Out of 11 crystals that contain aluminium, we want one whose maximum zone-centre phonon frequency without LO shift comes to 314.7 cm⁻¹, with a tolerance of 20.0 cm⁻¹. The maximum zone-centre phonon frequency without LO shift is computed with PET-OMAD-S in UPET, one candidate after another.

For each candidate, the volume per atom is known from previous calculations:

| candidate | structure | volume per atom (Å³) |
|---|---|---|
| TiAlIrRu | F-43m | 13.74 |
| AlIn4P5 | Cm | 24.29 |
| Al2InCuO4 | P-6m2 | 10.90 |
| Y6AlInN8 | C2/m | 13.29 |
| AlMoB | Cmcm | 11.46 |
| ZrAlWC | P-6m2 | 14.66 |
| Al6GaBAs8 | P-42m | 21.58 |
| Na4AlAgSn2 | C2/m | 25.99 |
| AlGaBiAs | Pmm2 | 27.04 |
| Al5Mo | P6_322 | 15.13 |
| Al2GaAs2N | I-4m2 | 17.69 |

We can use a trend from earlier results here. For crystals that contain aluminium, those with a larger volume per atom mostly have a lower maximum zone-centre phonon frequency without LO shift. The search begins with ZrAlWC. Its maximum zone-centre phonon frequency without LO shift is 644.2 cm⁻¹. Too high. We pick Na4AlAgSn2, whose volume per atom is larger at 25.99 Å³, and obtain 347.0 cm⁻¹. Since the result is too high, the next candidate should have a larger volume per atom. We take AlGaBiAs (27.04 Å³) and get 314.9 cm⁻¹. This is the crystal we were looking for, so the search stops here.